Selection from crystals of four elements by formation energy

Calculations with PBE+D3 in SIESTA were performed for one candidate at a time, to identify which of 10 crystals of four elements has a formation energy of -0.4696 eV/atom within 0.0500 eV/atom. The candidates and their mean nearest-neighbour distances, as obtained in earlier calculations, are as follows.

\begin{tabular}{lrr}
\hline
candidate & structure & mean nearest-neighbour distance (Å) \\
\hline
AlGaIn2As4 & Cm & 2.5225 \\
Zn5CdSeS5 & P3m1 & 2.3500 \\
Ba2H3Se6N & P-62m & 1.9419 \\
Ga8Te3Se3S2 & Pm & 2.4939 \\
SiSnPb2O6 & R-3 & 2.0246 \\
ZnGeAsP & I2\_12\_12\_1 & 2.4014 \\
Na6AsPS8 & P-4 & 2.4209 \\
In4SbAsP2 & Cm & 2.6264 \\
MgZnPF & P-6m2 & 2.2960 \\
MgZnCd2Te4 & P222\_1 & 2.7435 \\
\hline
\end{tabular}

The choice of candidates relied on earlier results for crystals of four elements, in which the formation energy is mostly higher where the mean nearest-neighbour distance is larger.

The calculation for Na6AsPS8, taken first, yields -1.0071 eV/atom. Since the value falls short of the target, MgZnCd2Te4 was taken next because of its larger mean nearest-neighbour distance of 2.7435 Å. The result is -0.4575 eV/atom. This crystal meets the criterion, and the search stops here.